Searching crystals of 5 elements for a given effective hole mass

The task is to find a crystal with an effective hole mass of 1.15 mₑ, within 0.05 mₑ, among 12 crystals of 5 elements. Each candidate is calculated separately with r2SCAN in the unnamed plane-wave code.

The following table gives the minimum direct gap of the candidates. The values come from earlier calculations.

```
candidate             minimum direct gap (eV)
AlGaCu2SeS3 (P1)                          1.5
Y2Sc3Al2InN8 (Pmm2)                       1.1
LiCdAgSiS4 (I-4)                          2.4
Ba2SrCaLi4Bi4 (C2/m)                      1.0
ScNbSiGeO8 (I-4m2)                        3.8
K2Na2H4SeS3 (Cm)                          3.5
BaSrHfSnO6 (P4/nmm)                       3.2
BaSrCa2Sb2O (I4mm)                        1.0
CdAgAuSiS4 (I-4)                          1.1
CaCu2SiSeS3 (Cm)                          2.1
CaMg2ZnCd2Se6 (Cm)                        2.0
LaHfAlPbO6 (F-43m)                        3.7
```

In earlier results for crystals of 5 elements, the minimum direct gap and the effective hole mass mostly rise together, so a larger minimum direct gap points to a larger effective hole mass. This rule informs the choice.

A first calculation for CdAgAuSiS4 gives an effective hole mass of 0.86 mₑ. The value lies below the target. A larger minimum direct gap is called for, and AlGaCu2SeS3, at 1.5 eV, gives 0.55 mₑ. With AlGaCu2SeS3, the search moves away from the target. The minimum direct gap clearly does not account for everything. We proceed nonetheless. Since the value is too low, the next candidate should have a larger minimum direct gap. For LiCdAgSiS4 (2.4 eV), the result is 1.14 mₑ. This value is close enough to the target of 1.15 mₑ. The search among the crystals ends here.